# The strain along [0001] under uniaxial stress that brings BN (P6_3/mmc) to a chosen minimum direct gap

At what strain along [0001] under uniaxial stress does the minimum direct gap of BN (P6_3/mmc) reach 3.485 eV, within 0.007 eV? Calculations with LDA in Quantum ESPRESSO answer the question. The calculations could be run only at 0, +1, +2 and +3 %.

We start at 0 %. The result is 3.437 eV.

Starting at one end of the range gave a value below the target. The search can now only go in one direction. It continues with +2 %. The result there is 3.534 eV.

A linear estimate from the last two runs puts the target near +1.0 %. We run at +1 %, the nearest setting. The result is 3.487 eV.

It lies within the tolerance of the target. No further run is needed.